This section concerns the biaxial strain in the (0001) plane needed for the mean nearest-neighbour distance of ScZnInO4 (R3m) to reach 2.0089 Å, within a tolerance of 0.0010 Å. I ran LDA calculations in VASP at successive settings. Calculations can be carried out only at the following settings: -1, 0, +1 and +2 %.

The first run, at +2 %, gave 2.0227 Å. Given that stretching a crystal usually moves its atoms apart, and that the value so far was too high, the appropriate next setting was +1 %. At this setting I found 2.0157 Å. A linear estimate from the last two runs places the target near 0.0 %. I therefore ran at 0 %, the closest setting available, and obtained 2.0085 Å. This is close enough to 2.0089 Å to fall within the tolerance, so no further runs were needed.

The table below lists all the runs described above in the order in which I carried them out.

```
strain (%)  mean nearest-neighbour distance (Å)
2                                        2.0227
1                                        2.0157
0                                        2.0085
```